Locating the strain along [0001] under uniaxial stress at which NiO2 (CdI2 type) attains a target band gap

At which strain along [0001] under uniaxial stress does NiO2 (CdI2 type) attain a band gap of 1.35 eV (tolerance 0.01 eV)? This is addressed with r2SCAN+D3(BJ) calculations performed in the unnamed plane-wave code. Calculations are available only at the following settings: -3, -1.5, 0, +1.5 and +3 %.

The first setting, 0 %, yields 1.31 eV.

The value falls short of the target, and the direction of change is not yet known. A run at +3 % gives 1.38 eV.

From a straight line through the last two runs, the target lies at about +1.7 %. The run at +1.5 %, the closest available setting, gives 1.35 eV.

This lies within the tolerance, and the search ends.